In-plane stress of SrHF (half-Heusler) as a function of biaxial strain in the (001) plane

Below, the biaxial strain in the (001) plane is varied for SrHF (half-Heusler) until its in-plane stress lies within 0.2 GPa of −0.8 GPa. The calculations were done in UPET 0.3.1 with PET-OMAD-S+D3(BJ). Keep in mind that runs exist for -1.5, -0.75, +0.75 and +1.5 % only.

At +1.5 %, the first run gives 1.4 GPa. At this point the result is too high. It is known that more stretching needs more tensile stress. The search therefore continues with −0.75 %, and the value becomes −0.8 GPa. This is within the tolerance, so the search stops here.